Picking out one of the crystals of two elements by its maximum zone-centre phonon frequency without LO shift

Goal: find a crystal among 10 crystals of two elements with a maximum zone-centre phonon frequency without LO shift of 271.32 cm⁻¹ ± 10.00 cm⁻¹. Each candidate gets its own PBE+D3 run in CP2K.

From earlier calculations, the mean nearest-neighbour distance of each candidate is already known:

| candidate | structure | mean nearest-neighbour distance (Å) |
|---|---|---|
| AgI | P4/nmm | 2.9200 |
| Bi2Te3 | R-3m | 3.1305 |
| LiPb | CsCl type | 3.0795 |
| GaSb | zinc blende | 2.6798 |
| CdTe | P6_222 | 2.8657 |
| AlAs | zinc blende | 2.4690 |
| InSb | zinc blende | 2.8586 |
| Sb2S3 | R-3m | 2.7340 |
| Ba2O3 | I4_1md | 2.2091 |
| BaSi2 | CdI2 type | 2.7161 |

For crystals of two elements, previous results show the maximum zone-centre phonon frequency without LO shift is mostly lower where the mean nearest-neighbour distance is larger. We use this to pick the next candidate.

1. AgI goes first and comes out at 120.33 cm⁻¹.
2. That's too low, so next is a crystal with a smaller mean nearest-neighbour distance: BaSi2, at 2.7161 Å. It gives 402.72 cm⁻¹.
3. A straight line through the last two results puts the target at a mean nearest-neighbour distance of about 2.8110 Å. Among the remaining candidates, InSb comes nearest, at 2.8586 Å. It gives 170.07 cm⁻¹.
4. The last two results, joined by a straight line, point to a mean nearest-neighbour distance of about 2.7966 Å. Among the candidates left, Sb2S3 is nearest, with 2.7340 Å, and gives 286.21 cm⁻¹.

Nothing found after four runs. The goal was 271.32 cm⁻¹, and the results point to a mean nearest-neighbour distance somewhere between 2.7340 Å and 2.8586 Å. No candidate left to try sits in that range. The nearest value came from Sb2S3, with 286.21 cm⁻¹.